## CuI (zinc blende): reaching a set band gap by adjusting share of I replaced by Cl

This part concerns CuI (zinc blende). Using WC calculations in FLEUR, I search for the share of I replaced by Cl at which its band gap is 0.85 eV, give or take 0.03 eV. All structures were relaxed beforehand with PBEsol, and I kept them fixed for the calculations reported here. I can only run calculations at the following settings: 0, 25, 50, 75 and 100 %.

My first calculation was at 100 %. The result is 0.53 eV. First run: extreme setting, value too low. Remaining settings lie on one side. Run at 50 % gives 0.68 eV. The result is still short of the target, so I went further, to 0 %. The result there is 1.14 eV. From a straight line through the two most recent points, the target should be near 32 %. Running at 25 %, the closest available setting, gives 0.86 eV. That is close enough to the target of 0.85 eV, and the search ends here.

For reference, here are the runs from this report in the order in which I carried them out.

```
share replaced (%),band gap (eV)
100,0.53
50,0.68
0,1.14
25,0.86
```